### Effective hole mass across crystals of space group P1: finding a suitable candidate

Target: an effective hole mass of 1.01 mₑ, within 0.10 mₑ. Candidates: 8 crystals of space group P1. Method: r2SCAN in the unnamed plane-wave code, one crystal per run. Keep in mind that the geometries come from an earlier relaxation with PBEsol.

Previous calculations provide the band gap for every candidate:

| candidate | band gap (eV) |
|---|---|
| Si8GeSn3 | 0.508 |
| Zn4AsPH2O10 | 3.443 |
| Al3Ga2InAs4P2 | 1.661 |
| Ta3NbO10 | 3.426 |
| Ge2SnTe2Se | 0.397 |
| ScAlGa4In2O12 | 2.851 |
| Mg4Si2GeSnN8 | 3.226 |
| ZrHf2Si3N8 | 3.100 |

We rely on a trend seen earlier for crystals of space group P1: where the band gap is larger, the effective hole mass is mostly larger as well. This helps decide which candidate comes next.

1. The first candidate is Si8GeSn3, and its effective hole mass comes out at 0.16 mₑ.
2. The result falls short, so we pick Al3Ga2InAs4P2, with a larger band gap of 1.661 eV. Its result is 0.24 mₑ.
3. That is below the target, so the next candidate should have a larger band gap: ScAlGa4In2O12, whose band gap is 2.851 eV. It gives 1.03 mₑ.

This crystal falls within the tolerance of the target, so the search ends with it.